**Finding the pressure that gives TaPbSe2 (P-6m2) a target lattice parameter a**

Which pressure gives TaPbSe2 (P-6m2) a lattice parameter a of 3.47 Å, within 0.01 Å? We address this with PET-MAD-S 1.6 calculations in UPET. Calculations are available only at 0, 1, 2, 3 and 4 GPa.

The first run, at 0 GPa, gives 3.49 Å. The current result is too high. It is known that pressure usually shortens the lattice parameters. This points to 1 GPa, which yields 3.47 Å. This agrees with the target within the tolerance, and the search ends.